## Tuning the lattice parameter a of Li2InSn (Heusler) by adjusting the pressure

This search looks for the pressure that brings the lattice parameter a of Li2InSn (Heusler) to 6.561 Å, with a tolerance of 0.020 Å, using PBEsol calculations run in GPAW 26.7.0. We were able to run the calculations at 0, 2, 4, 6 and 8 GPa, and at no other settings.

Starting at 0 GPa, we obtain 6.734 Å. Because pressure usually shortens the lattice parameters, a result that is too high tells us which side of the range to try next. We therefore choose 4 GPa and obtain 6.549 Å. Since this matches the target of 6.561 Å within the tolerance, no further runs are needed. If the runs are interpolated, 6.561 Å itself corresponds to roughly 3.74 GPa.